Which strain along [0001] under uniaxial stress yields a volume per atom of 25.14 Å³ (within 0.01 Å³) for ZnCdSe2 (P3m1)? We answer with PBEsol calculations in GPAW 26.7.0. The set of possible settings consists of 0, +0.5, +1 and +1.5 % and nothing in between.

A first run at 0 % returns 25.10 Å³.

The current result is too low. We use the fact that stretching a crystal usually gives it more volume and choose +0.5 % as the next setting. This run gives 25.14 Å³. That is close enough to the target 25.14 Å³, and the search ends. It takes two runs in total.